We search among 11 crystals of space group P-6m2 for one with an elastic constant C13 of 87 GPa within 8 GPa, computing one candidate at a time with PET-MAD-S 1.6 in UPET.

The following table gives the mean nearest-neighbour distance of the candidates, as obtained in earlier calculations.

| candidate | mean nearest-neighbour distance (Å) |
|---|---|
| NaSr2AsI2 | 3.19 |
| KSr2AsI2 | 3.31 |
| Al2CuSiN4 | 1.86 |
| Zr4HgGeC2 | 2.48 |
| ZrHfN2 | 2.27 |
| Zr2TiNbN4 | 2.21 |
| CsSr2AsI2 | 3.38 |
| W2SiB | 2.33 |
| Mg2MoP2F | 2.18 |
| W2SiC | 2.30 |
| RbSr2AsI2 | 3.35 |

Among crystals of space group P-6m2, a larger mean nearest-neighbour distance has mostly gone together with a lower elastic constant C13 in earlier results, and the search makes use of this. For Al2CuSiN4, the first candidate, we obtain an elastic constant C13 of 101 GPa. The result lies above the target. We move to a larger mean nearest-neighbour distance and choose Mg2MoP2F (2.18 Å), which yields 80 GPa. With its value inside the tolerance around the target of 87 GPa, this crystal completes the search after two runs.